Calculations with PBEsol in SIESTA are used to search 14 crystals that contain tin for one whose effective electron mass comes to 0.185 mₑ, allowing a deviation of 0.010 mₑ, with one candidate calculated at a time. Previous calculations supply the band gap of all candidates considered here, which are listed in the following table.

```
candidate               band gap (eV)
MgZnSn6O8 (P1)                   0.89
Ca2ZrSnS6 (P2_1/c)               0.65
Si2GeSnO8 (Imm2)                 2.10
MgSn3O4 (P-1)                    0.96
Zn2Hg2SnS5 (Imm2)                0.86
Si2Ge3Sn (C222_1)                0.45
HfSiSn2O8 (Pmmm)                 1.20
Cs4SnS4 (P-43m)                  2.18
K2SnF4 (I4/mmm)                  2.29
Li2SnCl6 (Fm-3m)                 2.04
Cd2SiSnO6 (R3)                   1.55
Ba4HfSnPb2O12 (I4/mmm)           0.44
HfSnPb2O6 (P4mm)                 2.28
SnH5CI3N2 (Amm2)                 0.56
```

Previous results for crystals that contain tin suggest a common trend: where the band gap is larger, the effective electron mass is mostly larger as well, and the search draws on this.

The first candidate is Ca2ZrSnS6, and its effective electron mass is calculated to be 0.468 mₑ. With the value too high, the next choice is Ba4HfSnPb2O12, which has a smaller band gap of 0.44 eV and gives 0.187 mₑ. The search therefore ends with this crystal, which matches the target of 0.185 mₑ after two runs.